Search over biaxial strain in the (11-20) plane for a target minimum direct gap of LiO (P6_3/mmc)

At which biaxial strain in the (11-20) plane does the minimum direct gap of LiO (P6_3/mmc) come to 2.00 eV, within 0.01 eV? I used PBEsol calculations in Quantum ESPRESSO 7.5 to find out. Calculations are possible at -3, -1.5, 0, +1.5 and +3 % only, and at no other setting.

I started at 0 %, which gives 2.15 eV. Too high, but from one run alone I could not tell which way to move. A second run at -3 % gives 2.28 eV. Drawing a straight line through the last two points puts the target at about +3.5 %. At +3 %, the closest available setting, the result is 2.00 eV. I accepted this value, since it lies within the tolerance, and made no further runs.